At what biaxial strain in the (001) plane does the maximum zone-centre phonon frequency without LO shift of InSb (zinc blende) reach 157.40 cm⁻¹, within 0.40 cm⁻¹? To be settled by PET-OMat-S calculations in UPET 0.3.1. Calculations are limited to the settings -1.5, 0, +1.5 and +3 %.

At 0 % the result is 161.08 cm⁻¹. Too high so far, and one run does not show which way to move. Second run at +3 %: 157.41 cm⁻¹. That meets the target of 157.40 cm⁻¹ within tolerance. No further runs needed.